Setting the minimum direct gap of AlGa2P3 (I-4m2) by biaxial strain in the (001) plane

The aim is the biaxial strain in the (001) plane at which the minimum direct gap of AlGa2P3 (I-4m2) comes to 1.737 eV, within 0.010 eV. The runs use PBEsol in VASP. Calculations are available only at -1.5, -0.75, 0, +0.75 and +1.5 %.

At -0.75 %, the first run yields 1.707 eV. The value lies below the target. With one point the direction is unknown, so a second run follows at 0 %, giving 1.669 eV. The linear estimate from the last two runs is about -1.34 %. The closest setting available is -1.5 %, which gives 1.742 eV. This matches the target within the tolerance. The search ends here, after three runs.